## The pressure at which ScB5N6 (R32) reaches a given lattice parameter c

To find the pressure at which ScB5N6 (R32) has a lattice parameter c of 18.0690 Å (within 0.0300 Å), calculations were run with PBE+D3(BJ) using VASP 6.6.1. Calculations exist at 0, 0.5, 1 and 1.5 GPa. Settings in between were not run.

The first run, at 0 GPa, gives 18.4687 Å.

So far the value is too high. It is known that pressure usually shortens the lattice parameters. This points to 1 GPa as the next setting, and the run there gives 18.0746 Å.

That lies close enough to the target of 18.0690 Å, so no further runs are needed.